Search over the biaxial strain in the (100) plane for a target mean nearest-neighbour distance of Zr2Nb3C2N3 (I4mm)

Calculations with r2SCAN in VASP are used to find the biaxial strain in the (100) plane at which Zr2Nb3C2N3 (I4mm) has a mean nearest-neighbour distance of 2.190 Å, to within 0.003 Å. Calculations are available for -3, -1.5, 0, +1.5 and +3 % only.

Starting at 0 %, a value of 2.231 Å is obtained. The result is too high, and stretching a crystal usually moves its atoms apart. The next setting is therefore −3 %, for which 2.189 Å is obtained. With this, the tolerance is satisfied. In total, two runs were made. An interpolation between the runs gives about −2.93 % as the setting for exactly 2.190 Å.